The goal is a lattice parameter b of 19.758 Å for Ga2InSe2S (single layer), within 0.003 Å, by adjusting the share of Ga replaced by Al. The runs below were done with r2SCAN in VASP. Runs can be set up at 0, 25, 50, 75 and 100 %, but not at any setting other than these.

Starting at 75 %, the calculation gives 19.712 Å. The value is below the target. With only one point the direction is unknown, so I tried 50 % next, which gives 19.736 Å. Drawing a straight line through the last two points puts the target near 27 %. I used 25 %, the closest available setting, and got 19.747 Å. The change was in the right direction, only too small. Continuing to 0 % gives 19.756 Å. That falls within the tolerance around the target, which ends the search.